Determination of the biaxial strain in the (0001) plane required for a target density of states near the Fermi level in HfFe2 (P6_3/mmc)

Calculations at the PBEsol level with Quantum ESPRESSO were used to find the biaxial strain in the (0001) plane for which the density of states near the Fermi level of HfFe2 (P6_3/mmc) equals 0.93 states/eV per atom to within 0.01 states/eV per atom. No runs are possible at settings other than -2, -1, 0, +1 and +2 %.

A first run at 0 % gave 0.87 states/eV per atom. The first result is below the target, so a second point at -2 % was calculated to find the direction of change. A value of 0.93 states/eV per atom was obtained. With this value, the target is reproduced within the tolerance, and the search was terminated.